The task here is to find, among 11 crystals that contain nickel, a crystal whose quasiparticle mass enhancement is 2.462 within 0.080. Each candidate is calculated in turn with PBEsol+DMFT in w2dynamics. Before these calculations, the structures were relaxed with a different method, PBEsol. DMFT describes the paramagnet at 600 K. We begin from the maximum lasting d-shell moment of the candidates, taken from earlier calculations and given in the table that follows.

| candidate | max. lasting moment of a d shell (μB) |
|---|---|
| Co2NiRh (Pmm2) | 0.9 |
| Co3Ni5 (P2/m) | 1.1 |
| NiAg2GeSe4 (Pmn2_1) | 0.4 |
| Co3Ni2 (P-3m1) | 0.7 |
| Fe3Ni (C2/m) | 1.6 |
| SrNiWAs2 (I-4m2) | 0.1 |
| Ni2Pt (CdI2 type) | 0.4 |
| InNi4Sn2Sb (I4/mmm) | 0.1 |
| Ni3Pt (Cu3Au type) | 0.3 |
| FeNiSb (P-62m) | 1.8 |
| AlCoNiIr (Pmmm) | 0.7 |

Among crystals that contain nickel, a larger maximum lasting d-shell moment mostly goes with a larger quasiparticle mass enhancement, as earlier results show. This tells us which candidates to try first.

The search opens with Ni2Pt, which gives 2.352. The result lies below the target, and we therefore turn to a crystal with a larger maximum lasting d-shell moment: Co3Ni2, whose maximum lasting d-shell moment is 0.7 μB. It gives 2.084. Here the rule of thumb fails, since Co3Ni2 lies further from the target than before. Other factors besides the maximum lasting d-shell moment play a part, and the search continues. To raise the value, the next candidate is Co2NiRh, with a larger maximum lasting d-shell moment, namely 0.9 μB. Its result is 2.193. A straight line through the last two results puts the target at a maximum lasting d-shell moment of about 1.4 μB. Of the candidates left, Fe3Ni comes nearest, at 1.6 μB, and it gives 3.245. The linear estimate from the last two results is a maximum lasting d-shell moment of about 1.1 μB. Among the remaining crystals, Co3Ni5, with 1.1 μB, is nearest, and its value is 2.478. With this value inside the tolerance, the search is complete after five runs, and this crystal is the one sought.